The aim is to find the biaxial strain in the (001) plane at which the volume per atom of LiZrCuS3 (Cmcm) reaches 19.13 Å³, within 0.04 Å³. This is determined from PBE calculations in VASP 6.6.1. Results can be obtained for 0, +0.75, +1.5 and +2.25 %, and for no setting in between or beyond.

The initial run is at 0 %. It gives 18.38 Å³.

The next run uses +0.75 % and gives 18.62 Å³. It was chosen because the value so far is too low and stretching a crystal usually gives it more volume.

The linear estimate from the last two runs is about +2.34 %. The closest setting that can be run is +2.25 %, and it gives 19.10 Å³.

This run is within the tolerance. No further settings are tried.